The question here is which of 10 crystals that contain chlorine has a density of 4.0 g/cm³, within 0.2 g/cm³, with the density calculated for one candidate at a time at the PBE level in the unnamed code.

The table below gives the mean atomic mass of each candidate, which is known beforehand.

| candidate | structure | mean atomic mass (u) |
|---|---|---|
| MnCl3 | ReO3 type | 40.32 |
| CaCl | P4/mmm | 37.76 |
| In3Cl2 | P-3m1 | 83.07 |
| AuBiCl4 | F-43m | 91.29 |
| LiCl | P6_3mc | 21.20 |
| CuCl | R3m | 49.50 |
| AgCl | CsCl type | 71.66 |
| Li4Cl | P-62m | 12.64 |
| Be3PdCl3 | Pm-3m | 34.26 |
| Ti2Cl3 | R-3c | 40.42 |

Earlier results for crystals that contain chlorine point to a common trend: where the mean atomic mass is higher, the density is mostly higher as well. This relation guided the choice of candidates.

Calculated first, Ti2Cl3 has a density of 3.7 g/cm³. Too low a result leads next to CuCl, whose mean atomic mass of 49.50 u is higher, and the calculation gives 4.1 g/cm³. The crystal thus satisfies the requirement, and the search concluded after two runs.